Target: volume per atom of 22.603 Å³, within 0.300 Å³, among 9 crystals of space group R3m that contain sulfur. Method r2SCAN, program VASP 6.6.1, one candidate per run. For every candidate the mean atomic mass is known beforehand. It is given below.

```
candidate,mean atomic mass (u)
Al4Cd2S7O,40.94
Cu2SiGeAs2S2,55.22
InCdPS,72.57
ZnS,48.72
CuS,47.80
CdS,72.23
ZnCdSeS,72.21
CdHgTeS,118.16
HgS,116.33
```

In earlier results for crystals of space group R3m that contain sulfur, the volume per atom is mostly larger where the mean atomic mass is higher. This was taken as a guide for the search among crystals of space group R3m that contain sulfur.

Starting with Al4Cd2S7O, a volume per atom of 18.106 Å³ is obtained. Below target, hence a candidate with a higher mean atomic mass: CdS (mean atomic mass 72.23 u) gives 25.464 Å³. Linear estimate: mean atomic mass about 60.06 u. The closest remaining candidate is Cu2SiGeAs2S2, at 55.22 u. Result: 19.518 Å³. By the linear estimate, the mean atomic mass should be about 64.05 u. Nearest among the remaining crystals: ZnCdSeS, 72.21 u, giving 24.047 Å³. The search was concluded with no match found. A mean atomic mass between 55.22 u and 72.21 u is expected for the wanted crystal, based on the results obtained and the rule followed, and the untried candidates were checked against that range without success. Nearest result: ZnCdSeS, 24.047 Å³.